Screening crystals of space group Pnma for a target minimum direct gap

This entry follows a search through 9 crystals of space group Pnma for a minimum direct gap of 2.865 eV, within 0.200 eV. Each candidate is calculated in turn with optB88-vdW, using SIESTA 5.4.2. Here is the mean atomic mass of every candidate, known beforehand:

```
candidate  mean atomic mass (u)
BaH2                       46.4
BaF2                       58.4
SnICl                      93.7
CaF2                       26.0
GeICl                      78.3
PbICl                     123.2
CdF2                       50.1
YAlO3                      32.8
PbF2                       81.7
```

Since earlier results for crystals of space group Pnma show a higher mean atomic mass mostly going with a smaller minimum direct gap, the search follows that pattern when choosing candidates.

Starting with BaH2, we get 3.552 eV. Too high. We move to a higher mean atomic mass and try BaF2 (58.4 u), which gives 7.064 eV. With BaF2, the result moved away from the target instead of toward it. The mean atomic mass isn't all that counts, so we go on with the search. Since that is too high, we pick PbICl, whose mean atomic mass is higher at 123.2 u. Its result is 2.775 eV. That fits, so the search stops with this crystal.